**Finding the biaxial strain in the (001) plane that gives GaAlN2 (P-4m2) the wanted phonon-limited hole mobility at 300 K**

For GaAlN2 (P-4m2), the task is to tune the biaxial strain in the (001) plane until the phonon-limited hole mobility at 300 K is 49.28 cm²/(V s) to within 2.00 cm²/(V s). The calculations were done with PBEsol in Quantum ESPRESSO 7.5. The mobility also draws on other calculations: HSE06 bands from VASP, and GGA electron–phonon couplings from Quantum ESPRESSO. For reference, the setup only allows runs at -1, -0.5, 0, +0.5 and +1 %.

At -1 %, the first calculation comes out at 72.49 cm²/(V s). Since the first run used an extreme setting and its value was too high, the search can only move one way from there. The next run, with -0.5 %, gave 68.34 cm²/(V s). The value moved towards the target without reaching it, so 0 %, further along, is next. It comes out at 62.80 cm²/(V s). From the last two runs, a linear estimate gives about +1.22 %. The next run is at +1 %, the closest setting available, and it gives 45.63 cm²/(V s). The results at 0 % and +1 % bracket the target. Running at +0.5 %, between the two, gives 54.77 cm²/(V s). The target of 49.28 cm²/(V s) falls between the results for +0.5 % and +1 %, two neighbouring settings, yet neither one is close enough. +1 % comes nearest at 45.63 cm²/(V s). Interpolating linearly between them puts the target at roughly +0.80 %.